Using mBEEF in VASP 6.6.1, we went through 12 crystals of three elements one candidate at a time, looking for one with a formation energy of -2.861 eV/atom, within 0.100 eV/atom.

The following table collects the mean nearest-neighbour distance for each candidate, as obtained in earlier calculations.

| candidate | mean nearest-neighbour distance (Å) |
|---|---|
| CaWS4 (I4_1/a) | 2.3179 |
| BaSr2O3 (Cmcm) | 2.5711 |
| ZrRhAs (half-Heusler) | 2.6136 |
| ZnGeP2 (I-42d) | 2.3378 |
| ZrHf3N4 (P4/mmm) | 2.2399 |
| Al4Ni3Rh (P4/mmm) | 2.4783 |
| ZnGeSb2 (I-42d) | 2.6398 |
| LaGaO3 (cubic perovskite) | 2.0968 |
| CdHg2Se3 (Cmc2_1) | 2.6742 |
| InNi4Ge3 (Im-3m) | 2.5690 |
| MnNi4Ge3 (Im-3m) | 2.5025 |
| HfNbO4 (P-42_1m) | 2.0211 |

We are guided by earlier results for crystals of three elements, in which a larger mean nearest-neighbour distance mostly came with a higher formation energy. We begin with ZnGeSb2, whose formation energy comes out at -0.035 eV/atom. Since the value is too high, the next candidate should have a smaller mean nearest-neighbour distance. We chose LaGaO3, with 2.0968 Å, and found -2.898 eV/atom. With -2.898 eV/atom, LaGaO3 lies close enough to -2.861 eV/atom, and the search ends after two runs.